We want to know at which pressure the lattice parameter c of ZrHfSe2O2 (Pmm2) comes to 7.50 Å, allowing 0.01 Å either way. PBEsol calculations in VASP will tell us. The available runs cover 0, 2, 4, 6 and 8 GPa, and no other settings.

At 0 GPa, the first calculation gives 7.56 Å. At this point the result is too high, and pressure usually shortens the lattice parameters. The search therefore continues with 4 GPa, which yields 7.45 Å.

Fitting a straight line through the last two runs gives about 2.2 GPa for the target. The next run is therefore at 2 GPa, the nearest available setting, and gives 7.50 Å. We are within the tolerance now, so the search stops here after three runs.